Which of 13 films that contain titanium has a density of states near the Fermi level of 0.27 states/eV per atom, within 0.03 states/eV per atom? We calculate density of states near the Fermi level for one candidate at a time, at the r2SCAN level with the unnamed plane-wave code. As a starting point, the table below gives the mean nearest-neighbour distance of each candidate from earlier calculations.

| candidate | crystal structure | film | mean nearest-neighbour distance (Å) |
|---|---|---|---|
| TiVSi2Ge2(110) | F222 | 4.1 Å | 2.405 |
| Ti4CO(110) | I4_1md | 9.9 Å | 2.067 |
| Ti2ZnSn(110) | Pmmm | 4.7 Å | 2.731 |
| TiNbC2(110) | P4/mmm | 4.4 Å | 2.128 |
| ZrTiSi2(010) | Pmc2_1 | 5.1 Å | 2.513 |
| TiTa2Si2(100) | P4/mbm | 13.2 Å | 2.512 |
| ZrHfTi2Si4(100) | – | 10 Å, Hf at the surface | 2.551 |
| Ti2TaBi(110) | – | 12 Å, Bi at the surface | 2.799 |
| ZrHf2TiSi4(100) | – | 11 Å, Ti at the surface | 2.588 |
| Ti3Nb3S2O10(010) | – | 10 Å, S at the surface | 1.984 |
| TiN(110) | rock salt | 13.4 Å | 2.059 |
| Ti3AlN4(11-20) | P3m1 | 4.8 Å | 1.882 |
| Ti5Ru4W(101) | P4/mmm | 9.0 Å | 2.548 |

Among films that contain titanium, a larger mean nearest-neighbour distance has mostly gone with a higher density of states near the Fermi level in earlier results. The choice of candidates follows this trend. First in line is Ti5Ru4W(101), with a density of states near the Fermi level of 0.57 states/eV per atom. A smaller mean nearest-neighbour distance is needed, and TiNbC2(110) (2.128 Å) is calculated next, returning 0.34 states/eV per atom. From a straight line through the two latest points, the target lies near a mean nearest-neighbour distance of 2.000 Å. We calculate Ti3Nb3S2O10(010), at 1.984 Å, and obtain 0.50 states/eV per atom. The result for Ti3Nb3S2O10(010) moved away from the target, against the rule of thumb, so mean nearest-neighbour distance is not the only factor. The search continues. Next is Ti3AlN4(11-20), whose mean nearest-neighbour distance of 1.882 Å is smaller. Its result is 0.29 states/eV per atom. Since this agrees with the target of 0.27 states/eV per atom, the search ends with this crystal.